The task is to find the biaxial strain in the (100) plane at which Pt2Se3S (Cm) has an in-plane stress of 1.48 GPa, within 0.30 GPa. The calculations use LDA in SIESTA 5.4.2. Runs are possible only at -1.6, -0.8, +0.8 and +1.6 %.

The first run, at +1.6 %, gives 2.80 GPa. So far the value is too high. It is known that more stretching needs more tensile stress. This points to +0.8 % as the next setting. The result is 1.40 GPa. This meets the target of 1.48 GPa. The search took two runs.